## Finding the share of Ge replaced by Si that gives Zr3Ge3N8 (C2) a wanted lattice parameter a

The aim is to find the share of Ge replaced by Si at which Zr3Ge3N8 (C2) has a lattice parameter a of 9.749 Å, to within 0.020 Å. Runs are made with PBE in VASP 6.6.1. Only the following settings can be run: 0, 33.3, 66.7 and 100 %.

Run 1 is at 33.3 %. It gives 9.708 Å.

The value is below the target. With a single point the direction is not yet known, so we try 0 % next and get 9.753 Å.

This meets the target: at 0 % the value is 9.753 Å. The search took two runs.

For exactly 9.749 Å, interpolation between the runs suggests a setting of about 3.0 %.